## A target density sought within crystals that contain nickel

The question addressed here is which of 9 crystals that contain nickel reaches a density of 7.2 g/cm³, with a tolerance of 0.3 g/cm³. It is answered by calculating the density with PBE in GPAW 26.7.0, candidate by candidate.

Each candidate is listed below with its previously known mean atomic mass.

```
candidate    structure  mean atomic mass (u)
MnFeCoNi9         P4mm                 58.16
Ti2Nb2Co5Ni     P4/mmm                 63.49
NiAu           WC type                127.83
NiPt              P3m1                126.89
Ni2RuSi6        I4/mmm                 43.00
MnCoNiGe         F-43m                 61.30
CoNiIrSi6         I4mm                 53.15
Co2NiPdO4         P2/m                 43.37
NiPdSiGe            Pm                 66.46
```

Among crystals that contain nickel, earlier results indicate that a higher mean atomic mass mostly goes with a higher density. The choice of candidates follows this trend.

The first candidate is Ti2Nb2Co5Ni, whose density comes out as 7.9 g/cm³. Too high, so MnFeCoNi9 is tried next, with a lower mean atomic mass of 58.16 u. Its result is 8.7 g/cm³. The result for MnFeCoNi9 runs against the expected trend, moving away from the target. The mean atomic mass therefore offers only partial guidance, and the search continues. With the value too high, Co2NiPdO4 is chosen next for its lower mean atomic mass of 43.37 u. The calculation returns 7.1 g/cm³. The target is reached for Co2NiPdO4, at 7.1 g/cm³, after three runs in total.